The task is to find the share of S replaced by Se at which the lattice parameter c of MgHgS2 (P3m1) reaches 6.76 Å, within 0.01 Å. We answer this with MACE-MPA-0 calculations in MACE. You can pick from 0, 16.7, 66.7, 83.3 and 100 %, and no other settings are possible for the runs.

Starting at 66.7 %, we obtain 6.92 Å.

Since the value is too high and one run gives no direction, we try 83.3 % next, which gives 6.96 Å.

Fitting a straight line to the last two points gives about 0 %. The closest setting we can use is 0 %, with a result of 6.72 Å.

A linear estimate from the last two runs points to about 14 %. We take 16.7 %, the closest available setting, and get 6.77 Å.

This value is close enough to the target, and we stop after four runs.